The question here is which of 8 crystals of space group P-3m1 that contain antimony has an elastic constant C12 of 34.2 GPa, within 0.9 GPa. We calculate the elastic constant C12 one candidate at a time with PBEsol in Quantum ESPRESSO.

We start from what earlier calculations tell us about the formation energy of each candidate:

\begin{tabular}{lr}
\hline
candidate & formation energy (eV/atom) \\
\hline
NaLi2LaSb2 & -0.845 \\
SrCa2Sb2 & -1.044 \\
SrCd2Sb2 & -0.503 \\
BaMg2Sb2 & -0.786 \\
BaSn2Sb2 & -0.367 \\
CaHg2Sb2 & -0.325 \\
BaCa2Sb2 & -1.066 \\
CaMg2Sb2 & -0.731 \\
\hline
\end{tabular}

To choose the next candidate, we lean on earlier results for crystals of space group P-3m1 that contain antimony, which show that those with a higher formation energy mostly have a higher elastic constant C12.

We begin with CaMg2Sb2. The calculation gives 29.5 GPa. With the value below the target, SrCd2Sb2 is tried next for its higher formation energy of −0.503 eV/atom. The result is 30.4 GPa. As the result falls short of the target, BaSn2Sb2, with a higher formation energy of −0.367 eV/atom, is calculated next and gives 53.2 GPa. One thing to write down before we move on: this search finished without a hit. The rule we searched by and the numbers so far both point to a formation energy between −0.503 eV/atom and −0.367 eV/atom, yet none of the candidates left untried has one in that range. Of everything we ran, SrCd2Sb2 came closest, at 30.4 GPa.